Runs with PBEsol in VASP determine at which biaxial strain in the (111) plane the strain normal to the plane of MnCo (CsCl type) comes to -0.82 %, within 0.20 %. Only the settings -3, -1.5, +1.5 and +3 % are accessible to the calculations.

Starting at -3 %, the result is 2.25 %. The current value is too high, and a crystal that is stretched in a plane usually gets thinner across it. The search therefore moves to -1.5 %, which yields 1.04 %.

Fitting a straight line to the last two runs puts the target near +0.8 %. At +1.5 %, the nearest available setting, the result is -0.85 %. This lies within the tolerance, and the search is complete.